Using PBEsol in VASP, we searched for the biaxial strain in its plane giving a work function of 4.859 eV for NiO (single layer), to within 0.008 eV. The available runs covered -1.5, -0.75, 0, +0.75 and +1.5 % and no other settings.

At 0 %, the first result was 4.948 eV. The result exceeded the target. To find the direction, a second run followed at −0.75 %, which gave 4.907 eV. A linear estimate from the last two runs put the target near −1.63 %, so we ran at −1.5 %, the closest setting available. It gave 4.862 eV. This was within the tolerance, and the search ended after three runs.